The aim is to find the pressure at which the mean nearest-neighbour distance of NiPt (P4/mmm) reaches 2.5810 Å, to within 0.0030 Å. This is answered with AM05 calculations in SIESTA. Calculations can be run only at the following settings: 0, 4, 8 and 16 GPa.

A first calculation at 8 GPa returns 2.5665 Å. It is known that pressure usually brings the atoms closer together. With the present value too low, the search therefore moves to 0 GPa, which returns 2.5964 Å. On a linear estimate from the two most recent runs, the target lies near 4.1 GPa. A run at 4 GPa, the nearest available setting, gives 2.5810 Å. With this the target of 2.5810 Å is met to within tolerance, and no further runs are needed.